For Cd4SeS3 (Pmm2), we searched for the biaxial strain in the (001) plane that brings the mean nearest-neighbour distance to 2.5862 Å, allowing a deviation of 0.0008 Å, using PBE as implemented in the unnamed plane-wave code. Runs are available at -0.8, 0, +0.8 and +1.6 % and at no other settings.

At +1.6 %, the starting point, the result is 2.5887 Å.

The value so far is too high. Since stretching a crystal usually moves its atoms apart, the next run moved to +0.8 %, which gave 2.5845 Å. No available setting meets the tolerance. The target of 2.5862 Å lies between the results for the neighbouring settings +0.8 % and +1.6 %, but neither is close enough. The nearer of the two is +0.8 %, at 2.5845 Å, and a straight line between the two results reaches the target at about +1.12 %.